### The strain along [11-20] under uniaxial stress at which W4Se7S (P3m1) reaches a target density

Runs with MACE-MPA-0+D3(BJ) in MACE are used to find the strain along [11-20] under uniaxial stress at which W4Se7S (P3m1) has a density of 9.10 g/cm³, to within 0.01 g/cm³. Calculations are available only at the following settings: -3, -2, -1 and 0 %.

The search begins at -1 %, which gives 9.06 g/cm³. Because stretching a crystal usually lowers its density, a value that is too low points the search towards -3 %, where the result is 9.18 g/cm³. A linear estimate from the last two runs puts the target at about -1.7 %. The closest setting available is -2 %, and it gives 9.12 g/cm³. Between the adjacent settings -2 % and -1 % the result passes through the target of 9.10 g/cm³, but neither value is within the tolerance, so no setting is found. Of the two, -2 % comes closest, at 9.12 g/cm³. By linear interpolation the target corresponds to approximately -1.7 %.